Finding the strain along [0001] under uniaxial stress that gives GaCuO2 (R-3m) a target band gap

The question is at which strain along [0001] under uniaxial stress the band gap of GaCuO2 (R-3m) reaches 1.19 eV, within 0.01 eV. This is answered by calculations with r2SCAN in the unnamed code. Runs can only be performed at the following settings: -0.8, 0, +0.8 and +1.6 %.

The first run, at 0 %, gives 1.30 eV. The value is above the target. Since a single run does not show which way to go, a second one was made at -0.8 %, giving 1.35 eV.

A linear estimate from the last two runs puts the target at about +1.76 %. The closest setting available, +1.6 %, was used and gives 1.19 eV. The result is close enough to the target of 1.19 eV, and three runs were needed in total.